At which biaxial strain in the (001) plane does the volume per atom of Ta2NbSi6 (C222) come to 14.94 Å³, within 0.03 Å³? Calculations with PET-OMat-S, carried out in UPET, are used to answer this. Runs are possible at -1, 0, +1 and +2 %, and at no intermediate or other setting.

The initial calculation at 0 % yields 14.73 Å³. The current value is too low. It is known that stretching a crystal usually gives it more volume, so the search continues with +2 %, which yields 15.18 Å³. The straight line through the two most recent results meets the target at roughly +0.9 %. At +1 %, the nearest setting available, the result is 14.95 Å³. The target is thus met within the tolerance, and the search concludes after three runs.